# Strain along [0001] under uniaxial stress as a control on the volume per atom of YSc2In2N5 (R3m)

The question here concerns YSc2In2N5 (R3m): for what strain along [0001] under uniaxial stress is its volume per atom equal to 12.880 Å³, within 0.006 Å³? I address it with MACE-MPA-0, as implemented in MACE. Calculations are available only at the following settings: 0, +0.5, +1 and +1.5 %.

The first run, at 0 %, gives 12.803 Å³. It is known that stretching a crystal usually gives it more volume. With the current value too low, this points me towards +0.5 %, where the result is 12.842 Å³.

On a linear estimate from the last two runs, the target lies at about +0.99 %. The next run was therefore at +1 %, which is as close as the settings allow, and it gives 12.882 Å³. This meets the target of 12.880 Å³ within the tolerance, which concludes the search.